**Target Debye temperature in crystals of space group R3 that contain oxygen**

This search looks for a Debye temperature of 443.8 K, within 10.0 K, among 12 crystals of space group R3 that contain oxygen. Each candidate is calculated in turn, using SevenNet-l3i5 in SevenNet 0.13.0. The following table gives the known mean nearest-neighbour distance of the candidates. All values are from earlier calculations.

| candidate | mean nearest-neighbour distance (Å) |
|---|---|
| Al2CdGeO6 | 1.9198 |
| ScAl3Ga4O12 | 1.9193 |
| AlGaIn2O6 | 1.9810 |
| Y2ScAlO6 | 2.0326 |
| Sc3Al4GaO12 | 1.9234 |
| MgCdGeSnO6 | 2.0000 |
| YAlIn2O6 | 2.0271 |
| HfTiInCuO6 | 2.0048 |
| MgIn2GeO6 | 1.9951 |
| Ga3InO6 | 1.9754 |
| Zn3TeO6 | 1.9880 |
| ScFeBi2O6 | 2.0969 |

Earlier results for crystals of space group R3 that contain oxygen show that those with a larger mean nearest-neighbour distance mostly have a lower Debye temperature. This guides the choice.

First we calculate AlGaIn2O6. The Debye temperature is 522.9 K.

Above the target, so we move to a larger mean nearest-neighbour distance. HfTiInCuO6 has 2.0048 Å and gives 376.7 K.

By a straight line through the last two points, the target lies at a mean nearest-neighbour distance near 1.9939 Å. We pick MgIn2GeO6, with 1.9951 Å. It gives 505.4 K.

This is too high. So a crystal with a larger mean nearest-neighbour distance is next: MgCdGeSnO6, with 2.0000 Å. It gives 462.8 K.

No crystal was found. The mean nearest-neighbour distance of the wanted crystal is expected to lie between 2.0000 Å and 2.0048 Å, given the results and the rule that guided the search. None of the remaining candidates falls there. The nearest value came from MgCdGeSnO6: 462.8 K. The search used four runs in total.